Which of these 15 crystals that contain oxygen has a band gap of 4.40 eV, within 0.10 eV? We calculate the band gap one candidate at a time with PBEsol in VASP.

Here is the formation energy of every candidate, as found in earlier calculations.

| candidate | formation energy (eV/atom) |
|---|---|
| HfSnO4 (P4/mmm) | -2.55 |
| Mg2Zn3Cd3O8 (P3m1) | -1.58 |
| Sr2PdWO6 (Fm-3m) | -2.19 |
| LaLu2YO6 (Pmn2_1) | -3.58 |
| BaSrHf2O6 (Pmm2) | -3.48 |
| CaZr3Pb2O9 (P4mm) | -2.81 |
| GeSnO3 (Amm2) | -1.33 |
| MgZnMo2O8 (P2) | -2.14 |
| NbGaSe2O2 (Cmmm) | -1.22 |
| Ba2SrHfTi2O9 (Cmmm) | -3.33 |
| AlInO3 (R3c) | -2.36 |
| SrNiO2 (P4/mmm) | -1.86 |
| Mg2Pd3O8 (P6_3mc) | -1.22 |
| SiGeSn2O8 (P3m1) | -1.63 |
| ScNbO4 (P2_1) | -3.19 |

In earlier results for crystals that contain oxygen, those with a higher formation energy have tended to show a smaller band gap, and we use that to choose the next candidate. First up is CaZr3Pb2O9, with a band gap of 2.54 eV. Since we fell short, the next candidate is LaLu2YO6, whose formation energy is lower at -3.58 eV/atom. It comes out at 4.41 eV. That matches the target of 4.40 eV, so this crystal is our answer and the search is done.